Sought: a crystal, out of 14 crystals that contain hafnium, whose shear modulus is within 5 GPa of 91 GPa. Method: PET-OMat-S. Program: UPET. One candidate per run. For each candidate, the volume per atom from earlier calculations is as follows.

| candidate | structure | volume per atom (Å³) |
|---|---|---|
| Hf2TiVN4 | I4/mmm | 10.7 |
| ZrHf2VN4 | Cmmm | 11.2 |
| Hf3Nb2C2N3 | Imm2 | 11.7 |
| Hf2Sn2Te3Se4S | P1 | 36.8 |
| ZrHf | WC type | 22.9 |
| HfB | rock salt | 14.1 |
| HfTi2V2N5 | R-3m | 9.8 |
| HfTi2N3 | Immm | 10.4 |
| Hf5P2CN2 | Cm | 14.5 |
| ZrHfAl2Pd2 | P-62m | 17.8 |
| Zr2HfNi3 | Amm2 | 16.5 |
| Hf3Nb5N8 | Pmm2 | 11.2 |
| HfTiB2 | Pmc2_1 | 11.9 |
| HfNiPb | half-Heusler | 19.9 |

Earlier results for crystals that contain hafnium show that those with a larger volume per atom mostly have a lower shear modulus. This guides the choice of candidates.

1. Starting with Hf2Sn2Te3Se4S gives 6 GPa.
2. This is too low, so a crystal with a smaller volume per atom is next: ZrHf, with a volume per atom of 22.9 Å³. It gives 48 GPa.
3. Below target, so the next choice is Zr2HfNi3, with a smaller volume per atom of 16.5 Å³. It yields 40 GPa.
4. The rule fails for Zr2HfNi3, whose result is further from the target. The volume per atom is not all that counts. Since the result falls short of the target, the search turns to HfTi2V2N5, whose volume per atom is smaller, at 9.8 Å³. Its result is 141 GPa.
5. A straight line through the previous two results gives a volume per atom of about 13.1 Å³ for the target. Next is HfB (14.1 Å³), the nearest remaining, with 90 GPa.

This is within the tolerance of the target, so this crystal is the one sought.